**Which share of Sr replaced by Pb sets the formation energy of BaSr3HF7 (Amm2) to a given value**

The aim is the share of Sr replaced by Pb at which BaSr3HF7 (Amm2) has a formation energy of -2.71 eV/atom (tolerance 0.06 eV/atom). Runs were done with SevenNet-0 in SevenNet 0.13.0. Only 0, 33.3, 66.7 and 100 % can be run, and nothing in between.

I began at 100 % and got -2.35 eV/atom. Too high at the extreme setting means the remaining settings are all on one side. The next run uses 33.3 % and returns -3.11 eV/atom. The last two runs, joined by a straight line, reach the target at roughly 68 %. At 66.7 %, the nearest possible setting, the result is -2.74 eV/atom. That is within the tolerance of the target, so the search stops here after three runs.